We search for the biaxial strain in the (110) plane that brings the minimum direct gap of BPO4 (I-4) to 8.374 eV ± 0.010 eV. All runs use r2SCAN in VASP. The available settings are 0, +0.5, +1 and +1.5 %. No other settings can be run.

A first calculation at 0 % yields 8.466 eV.

The first run used a setting at one end of the range. Its result was too high. Only settings on one side remain, so the next run uses +0.5 %. It gives 8.401 eV.

That moved toward the target but fell short. At +1.5 %, further on, the result is 8.265 eV.

Next is +1 %, which lies between +0.5 % and +1.5 %, where the target is bracketed. It gives 8.334 eV.

No available setting meets the target. The results for the neighbouring settings +0.5 % and +1 % bracket 8.374 eV, but both lie outside the tolerance. +0.5 % comes closest, at 8.401 eV. Between the two, a straight line gives about +0.70 %.